Search for a target minimum direct gap among crystals that contain phosphorus

A crystal with a minimum direct gap of 2.35 eV within 0.04 eV is sought among 10 crystals that contain phosphorus. The calculations, performed one candidate at a time, employ PBE0@PBE in GPAW 26.7.0. The crystal structures were relaxed beforehand with r2SCAN. The mean atomic mass of each candidate, already known, is listed below.

```json
[
  {"candidate": "SnP2H5CI3 (Amm2)", "mean atomic mass (u)": 48.20},
  {"candidate": "AlIn2SbP2 (Imm2)", "mean atomic mass (u)": 73.39},
  {"candidate": "Al3GaP4 (Cc)", "mean atomic mass (u)": 34.32},
  {"candidate": "AlGa2P3 (Cm)", "mean atomic mass (u)": 43.23},
  {"candidate": "AlIn2P3 (P3m1)", "mean atomic mass (u)": 58.26},
  {"candidate": "Sr3Si2P4 (C2/c)", "mean atomic mass (u)": 49.21},
  {"candidate": "Al2PN (P-4m2)", "mean atomic mass (u)": 24.74},
  {"candidate": "CaCd2P2 (P-3m1)", "mean atomic mass (u)": 65.37},
  {"candidate": "Sr3P4 (Fdd2)", "mean atomic mass (u)": 55.25},
  {"candidate": "HgP4 (P2_1/c)", "mean atomic mass (u)": 64.90}
]
```

Among crystals that contain phosphorus, previous calculations indicate that a higher mean atomic mass generally accompanies a smaller minimum direct gap, and the selection is made accordingly.

The first candidate is HgP4, with a calculated minimum direct gap of 1.88 eV. The result being too low, the search proceeds to Sr3Si2P4, whose mean atomic mass of 49.21 u is lower. It returns 2.52 eV. A straight line through the last two results places the target at a mean atomic mass of about 53.38 u. Among the remaining candidates, Sr3P4 (55.25 u) comes closest and gives 2.35 eV. Accordingly, this is the crystal in question, and the search ends here.